**Finding the biaxial strain in the (010) plane at which BiSb3Te5Se (Cm) reaches a target density**

For BiSb3Te5Se (Cm), we look for the biaxial strain in the (010) plane that gives a density of 6.887 g/cm³ within 0.010 g/cm³. Each run is a calculation with PBE+D3(BJ) in the unnamed plane-wave code. The setup permits calculations at 0, +0.8, +1.6 and +2.4 %, and no other values can be chosen.

At +0.8 %, the calculation yields 6.816 g/cm³. The value obtained so far is too low. Since stretching a crystal usually lowers its density, the next run uses 0 %, which gives 6.893 g/cm³. With this value the target of 6.887 g/cm³ is met within the tolerance, and the search is finished. By interpolation, the setting giving exactly 6.887 g/cm³ is about +0.062 %.